To determine the strain along [110] under uniaxial stress that gives TaSiGe (I4mm) a density of 9.993 g/cm³ (within 0.020 g/cm³), I performed calculations with PBE in Quantum ESPRESSO. Calculations are available only at the following settings: -2, -1, 0, +1 and +2 %.

At -2 %, the starting point, the result is 10.161 g/cm³. The value so far is too high. Since stretching a crystal usually lowers its density, I move to -1 %, which gives 10.084 g/cm³.

Drawing a straight line through the two most recent points, I expect the target at about +0.2 %. The nearest setting I can use is 0 %, giving 10.006 g/cm³. This lies within the tolerance of the target, so I end the search here, after three runs.